The volume per atom of Sr2Al5Ga3 (P2) depends on the strain along [001] under uniaxial stress, and the task is to find the setting at which it equals 21.282 Å³ within 0.020 Å³. All calculations use PET-MAD-S 1.6 in UPET. Only the settings -3.6, -2.4, -1.2 and 0 % are available for the runs.

The search begins at 0 %, where the result is 21.532 Å³. So far the value is too high. Since stretching a crystal usually gives it more volume, the next setting should lie on the side that corrects this, and -1.2 % was chosen. It gave 21.409 Å³. Drawing a straight line through the last two runs places the target near -2.4 %. The closest setting that can be used is -2.4 %, and there the result is 21.285 Å³. The value now agrees with the target of 21.282 Å³ within the tolerance, and the search is complete after three runs.

The following table gathers the runs described above and gives them in the order in which they were done.

| strain (%) | volume per atom (Å³) |
|---|---|
| 0 | 21.532 |
| -1.2 | 21.409 |
| -2.4 | 21.285 |